Screening of crystals that contain bismuth by elastic constant C11

Which of 12 crystals that contain bismuth has an elastic constant C11 of 73 GPa, within 8 GPa? The elastic constant C11 is calculated with MACE-MPA-0+D3(BJ) in MACE 0.3.16, one candidate at a time.

The table below lists the mean nearest-neighbour distance for each candidate, as obtained in earlier calculations.

<table>
<tr><th>candidate</th><th>structure</th><th>mean nearest-neighbour distance (Å)</th></tr>
<tr><td>AgBiPI</td><td>R3m</td><td>2.814</td></tr>
<tr><td>AgBiAsI</td><td>R3m</td><td>2.887</td></tr>
<tr><td>GaBiO3</td><td>cubic perovskite</td><td>2.099</td></tr>
<tr><td>Ta2AgBiO7</td><td>P4/mmm</td><td>2.113</td></tr>
<tr><td>BiSbSe3</td><td>R3m</td><td>2.865</td></tr>
<tr><td>Ca2ScBiO6</td><td>R-3</td><td>2.146</td></tr>
<tr><td>La2TiBiO6</td><td>R3</td><td>2.111</td></tr>
<tr><td>AgBiSbI</td><td>R3m</td><td>2.945</td></tr>
<tr><td>ScAlBi2O6</td><td>R3</td><td>2.027</td></tr>
<tr><td>Li2NbBiO6</td><td>R-3</td><td>1.989</td></tr>
<tr><td>Ga2BiN3</td><td>P3m1</td><td>2.050</td></tr>
<tr><td>Bi2Te3</td><td>R-3m</td><td>3.105</td></tr>
</table>

Earlier results for crystals that contain bismuth show that those with a larger mean nearest-neighbour distance mostly have a lower elastic constant C11. This trend, which holds for crystals that contain bismuth, was used to guide the choice.

GaBiO3 is calculated first: 285 GPa. Since the result is too high, Bi2Te3 follows, its mean nearest-neighbour distance being larger at 3.105 Å. It gives 69 GPa. With this result the search ends, since this crystal is the one being looked for.